**Which pressure gives the wanted lattice parameter a for ScInO3 (R3c)**

This search looks for the pressure that gives ScInO3 (R3c) a lattice parameter a of 5.346 Å. The tolerance is 0.004 Å. Each run uses PBEsol in VASP. Settings are fixed in advance. They are 0, 3, 6, 9 and 12 GPa, and runs are possible at these only.

The first run is at 0 GPa. It gives 5.410 Å. The value so far is too high. It is known that pressure usually shortens the lattice parameters. The next setting is therefore 3 GPa. It gives 5.387 Å.

A linear estimate from the last two runs points to about 8.3 GPa. The closest setting that can be used is 9 GPa. The result there is 5.348 Å. This is within the tolerance. The search ends.